**Search for the strain along [0001] under uniaxial stress that gives GeSn (wurtzite) the wanted minimum optical phonon frequency**

Calculations with GFN1-xTB (tblite) were used to establish which strain along [0001] under uniaxial stress brings the minimum optical phonon frequency of GeSn (wurtzite) to 30.00 cm⁻¹, with a tolerance of 0.50 cm⁻¹. Only the settings -2.4, -1.2, 0, +1.2 and +2.4 % were accessible in the calculations.

A value of 24.81 cm⁻¹ is obtained in the first run, at −1.2 %. A second run at −2.4 % is needed, since the first value lies below the target and says nothing about the direction. It returns 22.11 cm⁻¹. Joining the last two runs by a straight line gives an estimate of about +1.1 %, and the closest setting that can be used, +1.2 %, gives 30.08 cm⁻¹. With this value inside the tolerance, the search is complete.

Listed in the following table, in the order in which they were carried out, are all runs described above.

| strain (%) | min. optical phonon at Γ (cm⁻¹) |
|---|---|
| −1.2 | 24.81 |
| −2.4 | 22.11 |
| 1.2 | 30.08 |